Finding a wanted mean nearest-neighbour distance among crystals of three elements

Among 10 crystals of three elements, one with a mean nearest-neighbour distance of 2.33 Å is sought. The tolerance is 0.04 Å. Candidates are calculated one after the other with LAK in VASP.

Known values of the mean atomic mass for the candidates are these.

```
candidate         structure  mean atomic mass (u)
Ba4PdO6                R-3c                    68
TiVSi2                 R-3m                    39
CrMoC2                P-3m1                    43
Ca2Ti2O5             P4/mmm                    28
AlCu2Pt                R-3m                    87
ScBN2                  P3m1                    21
BeSO4                   I-4                    18
GeSiC2                P-4m2                    31
HfPbO3     cubic perovskite                    87
CdHg2Se3             Cmc2_1                   125
```

Among crystals of three elements, a higher mean atomic mass mostly goes with a larger mean nearest-neighbour distance. Earlier results show this. The choice of candidate follows from it.

A first calculation for GeSiC2 gives 1.93 Å. The result is below the target. So a crystal with a higher mean atomic mass comes next: Ba4PdO6, at 68 u. It yields 2.34 Å. This crystal is the one sought. The search ends.